Which of 14 crystals of four elements has an effective electron mass of 0.114 mₑ, to within 0.020 mₑ? The effective electron mass is calculated with rSCAN in VASP, one candidate at a time. Geometries come from an earlier relaxation with r2SCAN.

Earlier calculations give the band gap of each candidate, as listed below.

```
candidate     structure  band gap (eV)
Al4GaSb2As3         R3m            0.4
Ca4BiSbO           Cmcm            1.2
Zr2Pb4Sb2O13       Imm2            1.9
Si2SnPbO8            Pm            1.3
In2CdSeS3            P1            1.8
YScInN3            Imm2            1.6
ZnCd5SeS5          P31m            1.5
ScTaPb2O6         Fm-3m            3.1
Al2Ga2InN5          R3m            1.4
Y2ScInO6             R3            4.5
BeCd4Te3Se2          Cm            1.0
TiSnPb2O6          I4mm            2.9
Ba2SrTi3O9           Cm            2.5
AlGaIn4As6           Cm            0.4
```

Earlier results for crystals of four elements show that those with a larger band gap mostly have a larger effective electron mass. This guides the choice here, though the rule is drawn from crystals of four elements only.

1. For Al4GaSb2As3, the first candidate, the effective electron mass is 0.092 mₑ.
2. That is too low, so next comes a crystal with a larger band gap: BeCd4Te3Se2, at 1.0 eV. It gives 0.113 mₑ.

Having found the crystal that meets the target, the search stops after two runs.